### Which of the crystals of four elements has the wanted mean nearest-neighbour distance

Goal: find among 9 crystals of four elements one with a mean nearest-neighbour distance of 2.764 Å within 0.020 Å. Candidates are calculated one after another using r2SCAN in VASP 6.6.1. Already available for all candidates: the mean atomic mass.

| candidate | mean atomic mass (u) |
|---|---|
| LiMgPdSn (P-42m) | 64 |
| K2InAuCl6 (Fm-3m) | 60 |
| BaCaPdO3 (C2/c) | 55 |
| Pb4Bi2PN (Amm2) | 161 |
| RbYSO (Pmm2) | 56 |
| NaScSn2O6 (P4/mmm) | 40 |
| Cs2ZrI3Br3 (R3m) | 109 |
| Hf2Ti2C3N (R-3m) | 63 |
| Nb2Mo2Si5Ge3 (Amm2) | 61 |

Among crystals of four elements, a higher mean atomic mass mostly goes with a larger mean nearest-neighbour distance. This is known from earlier results. The search uses it to pick candidates.

First: NaScSn2O6. Result: 2.145 Å. The result is below the target. Cs2ZrI3Br3 has a higher mean atomic mass (109 u) and is tried next. It gives 3.025 Å. Too high. So the next pick has a lower mean atomic mass. LiMgPdSn, with 64 u, gives 2.775 Å. The target was 2.764 Å. This crystal meets it. No further candidates are needed.